**Selecting from crystals of space group Pm that contain nitrogen by volume per atom**

Among 9 crystals of space group Pm that contain nitrogen, a crystal with a volume per atom of 12.993 Å³, within 0.100 Å³, is sought. The candidates are calculated individually with LDA in SIESTA 5.4.2. For all candidates, the mean atomic mass is available in advance, as follows.

| candidate | mean atomic mass (u) |
|---|---|
| ZnAl2SnN4 | 36.76 |
| Si3Ge2SnN8 | 32.88 |
| In4SbAs2N | 93.11 |
| Al3GaIn4N8 | 45.13 |
| Al2GaIn5N8 | 50.62 |
| AlGa2BN4 | 29.16 |
| ZrSi2GeSn2N8 | 40.68 |
| GaInN2 | 53.14 |
| Sc4AlInN6 | 33.81 |

Previous calculations on crystals of space group Pm that contain nitrogen show that a larger volume per atom is mostly found together with a higher mean atomic mass. The next candidate is chosen with this in mind. The first candidate is AlGa2BN4, with a volume per atom of 9.444 Å³. The value lies below the target. Moving to a higher mean atomic mass, the next choice is Al3GaIn4N8 (mean atomic mass: 45.13 u), with the result 12.717 Å³. The straight line through the two most recent results reaches the target near a mean atomic mass of 46.48 u. Al2GaIn5N8, with 50.62 u, is the closest candidate left. Its result is 13.310 Å³. Result: no crystal found. Judging by the results so far and the rule that guided the search, the mean atomic mass of the sought crystal is expected to lie between 45.13 u and 50.62 u. No untried candidate lies in this interval. The closest result was 12.717 Å³, for Al3GaIn4N8.